Finding the right pressure for a chosen density in Ir (fcc)

At which pressure does the density of Ir (fcc) reach 23.10 g/cm³, give or take 0.04 g/cm³? Calculations with r2SCAN in GPAW can answer that. The possible settings are 0, 4, 8 and 12 GPa. Runs at other values are not an option.

A first calculation at 0 GPa yields 22.40 g/cm³. With the current value too low, we can use a simple physical fact. Pressure raises the density. Following this, the search moves to 4 GPa and obtains 22.64 g/cm³. The linear estimate from the last two runs is about 11.7 GPa. The nearest setting to that is 12 GPa, and the run there gives 23.10 g/cm³. That does it. At 12 GPa, the result of 23.10 g/cm³ meets the target of 23.10 g/cm³, after three runs.

For reference, here are all the runs, in the order they were carried out.

<table>
<tr><th>pressure (GPa)</th><th>density (g/cm³)</th></tr>
<tr><td>0</td><td>22.40</td></tr>
<tr><td>4</td><td>22.64</td></tr>
<tr><td>12</td><td>23.10</td></tr>
</table>